One candidate at a time, SevenNet-0+D3(BJ) calculations in SevenNet 0.13.0 give the formation energy of 11 crystals with the zinc-blende structure, until one reaches -0.47 eV/atom within 0.10 eV/atom.

Each candidate's mean nearest-neighbour distance, as obtained in earlier calculations, is given in the table.

| candidate | mean nearest-neighbour distance (Å) |
|---|---|
| CdO | 2.2115 |
| GaSb | 2.6536 |
| HgO | 2.2704 |
| SiC | 1.8821 |
| AlAs | 2.4538 |
| MgO | 1.9826 |
| LiBr | 2.5091 |
| BeO | 1.6434 |
| CdS | 2.5413 |
| InP | 2.5501 |
| ZnO | 1.9907 |

The choice is guided by earlier results for crystals with the zinc-blende structure: where the mean nearest-neighbour distance is larger, the formation energy is mostly higher as well.

The formation energy of BeO, the first candidate, comes out as -2.80 eV/atom. To raise the result, AlAs is chosen for its larger mean nearest-neighbour distance of 2.4538 Å. It gives -0.43 eV/atom. This lies within tolerance, so this crystal is the one sought.